## Strain along [110] under uniaxial stress required for a given density of Pt (fcc)

For Pt (fcc), the strain along [110] under uniaxial stress was sought at which the density equals 21.174 g/cm³ to within 0.005 g/cm³, using the unnamed plane-wave code with r2SCAN. Only the settings 0, +1.5, +3 and +4.5 % can be used for the runs.

An initial calculation at +4.5 % resulted in 21.063 g/cm³. As the result is too low and stretching a crystal usually lowers its density, the search was moved accordingly. With +1.5 %, 21.123 g/cm³ was obtained. Joining the last two results by a straight line puts the target at roughly -1.0 %. At 0 %, the nearest available setting, the result was 21.172 g/cm³. This is within the tolerance of the target, and the search was ended after three runs.